**Which of the crystals of space group P3m1 has the wanted maximum zone-centre phonon frequency without LO shift**

The task is to find, among 12 crystals of space group P3m1, one with a maximum zone-centre phonon frequency without LO shift of 609 cm⁻¹ ± 20 cm⁻¹. Candidates are calculated one by one with PET-OMat-S in UPET 0.3.1. The table below gives the mean nearest-neighbour distance of each candidate, taken from earlier calculations.

| candidate | mean nearest-neighbour distance (Å) |
|---|---|
| Si2SnPbC2 | 2.14 |
| Mg5HgTeSe5 | 2.63 |
| Zr3Nb3C4 | 2.23 |
| YScBN3 | 2.15 |
| ScAlP2 | 2.43 |
| GaInBi2 | 2.85 |
| CoPtRuSi6 | 2.37 |
| ZnCd5Se3S3 | 2.56 |
| AlCoCu | 2.49 |
| B3SbAsP | 2.06 |
| In6SbAs4P | 2.67 |
| TaNb3Mo2C3 | 2.17 |

Among crystals of space group P3m1, those with a larger mean nearest-neighbour distance mostly have a lower maximum zone-centre phonon frequency without LO shift. Earlier results show this. The search uses it.

1. The search starts with GaInBi2, whose maximum zone-centre phonon frequency without LO shift is 158 cm⁻¹.
2. This is below the target. A candidate with a smaller mean nearest-neighbour distance is needed, and CoPtRuSi6 (2.37 Å) is chosen. It gives 362 cm⁻¹.
3. The value is too low. So the next pick is B3SbAsP, whose mean nearest-neighbour distance is smaller, at 2.06 Å. It gives 761 cm⁻¹.
4. A straight line through the last two results reaches the target at a mean nearest-neighbour distance near 2.18 Å. The closest candidate still left is TaNb3Mo2C3 (2.17 Å), which gives 630 cm⁻¹.
5. The result is above the target, so a crystal with a larger mean nearest-neighbour distance comes next. This is Zr3Nb3C4, with 2.23 Å. Its result is 601 cm⁻¹.

This is the crystal sought. The search took five runs.